Target: a band gap of 0.902 eV for Sn4Se3S5 (single layer), within 0.010 eV. Variable: biaxial strain in its plane. Method: PBEsol in VASP 6.6.1. Runs are available only at 0, +1.2, +2.4 and +4.8 %.

Starting at +4.8 %, the calculation gives 1.103 eV. Run one sat at the edge of the available settings and came out too high. With one side left to search, +2.4 % is next. Result: 1.008 eV. A straight line through the last two runs reaches the target at about -0.3 %. The nearest available setting, 0 %, gives 0.904 eV. The result lies within tolerance. Total: three runs.